# Search among crystals that contain gallium for a crystal with a set formation energy

The question addressed is which of 12 crystals that contain gallium has a formation energy of −0.8980 eV/atom, within 0.0300 eV/atom. The formation energy is calculated one candidate at a time with PBE in ABINIT. The mean atomic mass of each candidate is already known and is listed below.

<table>
<tr><th>candidate</th><th>mean atomic mass (u)</th></tr>
<tr><td>AlGa3In4N8 (P-4)</td><td>50.5</td></tr>
<tr><td>Al3Ga2In3N8 (P3m1)</td><td>42.3</td></tr>
<tr><td>ScAlGaBP4 (Pm)</td><td>34.5</td></tr>
<tr><td>TiTaGaO6 (P4_2nm)</td><td>43.8</td></tr>
<tr><td>GaTlBi2 (P4/mmm)</td><td>173.0</td></tr>
<tr><td>Ga3Pt2 (P-3m1)</td><td>119.9</td></tr>
<tr><td>AlGaIn2Sb4 (R3m)</td><td>101.7</td></tr>
<tr><td>Al3Ga2Sb3As2 (Cm)</td><td>73.6</td></tr>
<tr><td>ScAl2GaB2N6 (Cm)</td><td>22.9</td></tr>
<tr><td>Ga5AsP4 (I-4)</td><td>54.7</td></tr>
<tr><td>Ga3Sb2P (C222_1)</td><td>80.6</td></tr>
<tr><td>GaAlN2 (Pm)</td><td>31.2</td></tr>
</table>

For crystals that contain gallium, it is known from earlier results that a higher mean atomic mass mostly goes with a higher formation energy. Candidates are chosen with this in mind.

1. A first calculation was made for Ga3Pt2, giving −0.5869 eV/atom.
2. That is too high, so the next candidate should have a lower mean atomic mass: Ga3Sb2P, with a mean atomic mass of 80.6 u. It gives −0.2161 eV/atom.
3. The result for Ga3Sb2P moved away from the target, against the rule of thumb, so the mean atomic mass is evidently not all that counts. The search was continued. Since the result was too high, ScAlGaBP4 was chosen next for its lower mean atomic mass of 34.5 u. A value of −0.4199 eV/atom was obtained.
4. The last result lies above the target, which points to a crystal with a lower mean atomic mass. ScAl2GaB2N6, at 22.9 u, produces −0.8888 eV/atom.

The target of −0.8980 eV/atom is met by this crystal, so the search is ended here.